At which strain along [100] under uniaxial stress does the mean nearest-neighbour distance of Si5Sn3 (C2/c) reach 2.461 Å, within 0.001 Å? Calculations with PBE in VASP should answer this. The available settings are -3.6, -2.4, -1.2 and 0 %, and no others.

The first run, at −3.6 %, gives 2.438 Å. So far the result is too low. We know that stretching a crystal usually moves its atoms apart. That points to −1.2 %, which gives 2.453 Å. The linear estimate from the last two runs is about +0.1 %. The closest available setting is 0 %, and it gives 2.461 Å. Good enough. The search is finished.